### Selection of a crystal from films with (001) faces that contain oxygen by its ionisation energy

The question is which of 9 films with (001) faces that contain oxygen has an ionisation energy of 7.659 eV, within 0.100 eV. The ionisation energy is calculated with HSE06@PBE in GPAW 26.7.0, one candidate at a time. Each crystal structure was first relaxed with LDA. The present values were calculated afterwards.

Earlier calculations give the band gap for every candidate. The table lists them.

| candidate | crystal structure | film | band gap (eV) |
|---|---|---|---|
| MgSiO3(001) | Pnma | 4.8 Å | 5.167 |
| ZrSO(001) | P2_13 | 8.5 Å | 3.250 |
| AlGaO3(001) | C2/m | 5.5 Å | 3.865 |
| HfO2(001) | rutile | 6.4 Å | 5.859 |
| TaNO(001) | P2_1/c | 5.1 Å | 3.259 |
| SiO2(001) | – | 9 Å, O at the surface | 5.644 |
| Na4Br2O(001) | I4/mmm | 14.5 Å | 3.770 |
| ZrHfO4(001) | P2_1/c | 5.3 Å | 5.356 |
| MgCdO2(001) | – | 8 Å, Cd at the surface | 1.526 |

The choice of candidates relies on earlier results for films with (001) faces that contain oxygen. There, the ionisation energy mostly rises with the band gap. Those with a larger band gap mostly have a higher ionisation energy.

The first candidate is SiO2(001). Its ionisation energy comes out as 9.265 eV. Too high. The next pick is AlGaO3(001), whose band gap is smaller, at 3.865 eV. It gives 8.320 eV. The last result is too high. A crystal with a smaller band gap is next. This is TaNO(001), with a band gap of 3.259 eV. It gives 7.622 eV. This crystal matches the target of 7.659 eV. The search is complete after three runs.